Finding the share of H replaced by I at which LiH (rock salt) reaches a given lattice parameter a

The task is to find the share of H replaced by I at which LiH (rock salt) has a lattice parameter a of 5.79 Å, within 0.07 Å, using vdW-DF-cx in SIESTA. Calculations are available only at the following settings: 0, 25, 75 and 100 %.

Starting at 100 %, the value comes out as 5.99 Å.

A value that is too high at an extreme setting leaves one direction open. The search moves to 75 %, which gives 5.81 Å.

The value falls inside the tolerance around the target, 5.79 Å, and the search ends.